We search 15 crystals of space group Pmm2 for one with a mean nearest-neighbour distance of 2.5273 Å. A deviation of up to 0.0300 Å is accepted. Each candidate is calculated in turn with PBE in SIESTA.

The mean atomic mass of all candidates is already available. It is listed below.

| candidate | mean atomic mass (u) |
|---|---|
| CuIrWMo | 133.89 |
| W2SiC | 101.94 |
| Hf3Zn | 150.21 |
| Hf2Ti2CN3 | 63.34 |
| Al6Sb3AsP2 | 55.34 |
| Nb4C3N | 52.71 |
| AgIrWMo | 144.97 |
| Ti3Zn | 52.25 |
| BaZrNbPbO6 | 62.47 |
| Ag3Pd3Sn2 | 110.04 |
| AlCuAg2 | 76.57 |
| Zn2Cd2TeS3 | 72.42 |
| Zr3Zn | 84.76 |
| Zn2Cd2SeS3 | 66.34 |
| Cu7Pd | 68.91 |

We use a rule from earlier results for crystals of space group Pmm2. In these crystals, the mean nearest-neighbour distance mostly rises with the mean atomic mass. So a higher mean atomic mass points to a larger mean nearest-neighbour distance.

We start with CuIrWMo. The calculation gives 2.7092 Å.

The value is too high. We therefore choose a crystal with a lower mean atomic mass. That crystal is Ag3Pd3Sn2, with 110.04 u. It gives 2.8653 Å.

The value for Ag3Pd3Sn2 went away from the target. This contradicts the rule of thumb. The mean atomic mass is only part of the picture. The search goes on from here. Since the result is too high, the next candidate has a lower mean atomic mass. It is Cu7Pd, whose mean atomic mass is 68.91 u. The calculation gives 2.5479 Å.

This crystal meets the target within the tolerance. No further candidates are needed.